# Search among selenium vacancies in crystals that contain selenium for a given defect formation energy

Which of 14 selenium vacancies in crystals that contain selenium has a defect formation energy of 2.661 eV, within 0.050 eV? We calculate the defect formation energy for one candidate at a time with rev-vdW-DF2 in VASP 6.6.1. Earlier calculations provide the maximum shift of a host atom for all candidates, as listed here.

```
candidate   crystal structure                                       defect  max. shift of a host atom (Å)
W2TeSe2S                 P3m1   Se vacancy (site 1 of 2), cell of 23 atoms                            0.1
Mo4Te4Se3S                 Pm   Se vacancy (site 3 of 3), cell of 23 atoms                            0.1
W2Mo2Se7S                  Pm   Se vacancy (site 4 of 7), cell of 23 atoms                            0.1
WMoSeS3                   R3m                 Se vacancy, cell of 23 atoms                            0.1
Mo2Se3S                  P3m1   Se vacancy (site 3 of 3), cell of 23 atoms                            0.0
TaWSe4                  P-6m2   Se vacancy (next to 3 W), cell of 23 atoms                            0.1
W3MoSe5S3                P3m1   Se vacancy (site 5 of 5), cell of 35 atoms                            0.1
TiSn2Se2S4               P3m1  Se vacancy (next to 3 Ti), cell of 35 atoms                            0.3
TiSnSe2S2                P3m1  Se vacancy (next to 3 Ti), cell of 23 atoms                            0.3
TaW2MoSe8                Pmm2   Se vacancy (site 3 of 4), cell of 23 atoms                            0.2
GeSb2Se4                  R3m  Se vacancy (next to 3 Ge), cell of 27 atoms                            0.4
In2TeSe                  P3m1   Se vacancy (site 2 of 2), cell of 31 atoms                            0.2
TaWTe2Se2                P3m1   Se vacancy (next to 3 W), cell of 23 atoms                            0.1
TaNbW2Se8                Pmm2   Se vacancy (site 4 of 4), cell of 23 atoms                            0.1
```

In earlier results for selenium vacancies in crystals that contain selenium, the maximum shift of a host atom and the defect formation energy mostly move in opposite directions. A larger maximum shift of a host atom points to a lower defect formation energy. This guides the search. We start with the Se vacancy in TaWTe2Se2. It gives 3.636 eV. Too high. We pick a candidate with a larger maximum shift of a host atom, the Se vacancy in TiSn2Se2S4 (0.3 Å). The result is 2.118 eV. Too low. We pick a candidate with a smaller maximum shift of a host atom, the Se vacancy in TaW2MoSe8 (0.2 Å). The result is 2.634 eV. This is the one that was looked for. The search stops after three runs.